The question is which of 12 crystals that contain oxygen has a volume per atom of 9.3 Å³, within 0.2 Å³. The volume per atom is calculated with LAK in VASP 6.6.1, one candidate at a time.

The candidates and their known mean atomic mass are these:

```
candidate,mean atomic mass (u)
TiO2 (P4_2/nmc),26.6
LiTaO3 (Fd-3m),47.2
CaPbO3 (I4/mcm),59.1
Y2AsPO8 (I-4m2),34.3
W2TeO9 (P4/mmm),53.3
RuO2 (rutile),44.4
LiNO3 (R-3c),13.8
Sr2PdO3 (Immm),54.9
HfGeO4 (R-3m),52.5
BaSrZrTiO6 (F-43m),46.0
K3NaSe2O8 (P-3m1),30.4
ZrGe2SnO6 (P4/mmm),45.1
```

Earlier results for crystals that contain oxygen show that those with a higher mean atomic mass mostly have a larger volume per atom. The choice of candidate follows this rule. First, CaPbO3 is calculated, giving 14.5 Å³. Since the result is too high, TiO2 is taken next, with its lower mean atomic mass of 26.6 u. It gives 10.1 Å³. Too high. Moving to a lower mean atomic mass, the next candidate is LiNO3 (13.8 u), which gives 9.3 Å³. With this value inside the tolerance, the search is complete after three runs.